Searching crystals that contain gallium for a given band gap

A crystal is sought among 10 crystals that contain gallium whose band gap lies within 0.020 eV of 1.571 eV. The candidates are calculated in turn with PBE+D3(BJ), run in GPAW. Structural relaxation preceded the calculations and was done with PBE. The following table gives the known mean atomic mass of every candidate.

```
candidate,mean atomic mass (u)
GaIn2AsP2 (P3m1),73
GaAgO2 (P6_3/mmc),52
GaAlP2 (P3m1),40
GaInAsN (R3m),68
Ga3Sn (Cm),82
Ga2AsN (R3m),57
ZnGa2Cd2GeO8 (Cm),45
GaIn2Bi3 (P3m1),154
AlGa5Sb5P (Cm),85
Al2Ga4As3P2N (C2),53
```

For crystals that contain gallium, earlier results suggest that a higher mean atomic mass usually comes with a smaller band gap, so the choice follows that trend.

The first candidate is GaInAsN. Its band gap comes out as 0.000 eV. The result is below the target. The next candidate should have a lower mean atomic mass, and GaAlP2 (mean atomic mass 40 u) gives 1.572 eV. Its result lies within the tolerance, so this is the crystal that was looked for.